The question addressed is at which strain along [0001] under uniaxial stress the uniaxial stress of Y2SeO2 (P-3m1) comes to 2.909 GPa, within 0.300 GPa. It is answered with PBE calculations in VASP 6.6.1. Calculations can be carried out at -2, -1, +1 and +2 % and at no other settings.

At -1 %, a value of -1.544 GPa is obtained in the first run.

The value obtained so far is too low. Since more stretching needs more tensile stress, +2 % was run next, and 3.006 GPa was obtained. This is within the tolerance, and the search ends after two runs.